Here 16 crystals that contain copper are searched for a density of 17.67 g/cm³, within 0.20 g/cm³, with one candidate at a time calculated by PBE in VASP. The table below lists the mean atomic mass, already known, for each candidate.

| candidate | mean atomic mass (u) |
|---|---|
| AlCo4CuSe8 (F-43m) | 68.43 |
| TaAl5CuW (P4/mmm) | 70.41 |
| CuBiS2 (Pnma) | 84.16 |
| NbAlNiCu (P4mm) | 60.53 |
| InCu3AuBi (P-6m2) | 118.57 |
| CuSn2 (I4/mmm) | 100.32 |
| MnCoNiCu (P4mm) | 59.03 |
| NaCuH2S2 (Pccm) | 25.45 |
| ZrCu2Hg (Heusler) | 104.73 |
| HfCdCu2O4 (C2/m) | 60.25 |
| NaCuHgI4 (P222) | 113.53 |
| Cu3Pt7 (C2) | 155.62 |
| MgCr4CuSe8 (F-43m) | 66.26 |
| Ta4Al8CuPt3 (Immm) | 99.28 |
| MgZn8CuO10 (C222) | 38.54 |
| Y3ScCu4 (Im-3m) | 70.73 |

For crystals that contain copper, earlier results indicate that the density is mostly higher where the mean atomic mass is higher. The search uses this as a guide.

To begin with, MgCr4CuSe8 is calculated and yields 5.19 g/cm³. With the result below the target, Cu3Pt7 is chosen for its higher mean atomic mass of 155.62 u. It gives 17.53 g/cm³. The crystal thus meets the target within the tolerance, and the search ended.